Solving for biaxial strain in the (001) plane: the minimum direct gap of BeTe (zinc blende)

Which biaxial strain in the (001) plane yields a minimum direct gap of 4.574 eV (within 0.008 eV) for BeTe (zinc blende)? We answer with G0W0@PBE calculations in VASP 6.6.1. A relaxation with PBEsol provides the crystal structures used here. Only 0, +0.75, +1.5 and +2.25 % are available as settings for the runs.

The first run, at 0 %, gives 4.625 eV. The run at the extreme setting returns a value above the target. This leaves settings on one side only, and the next candidate there is +1.5 %. It yields 4.520 eV.

The linear estimate from the last two runs points to about +0.73 %. We run at +0.75 %, the closest available setting, and obtain 4.572 eV. The result meets the target 4.574 eV within the tolerance, and we stop here after three runs.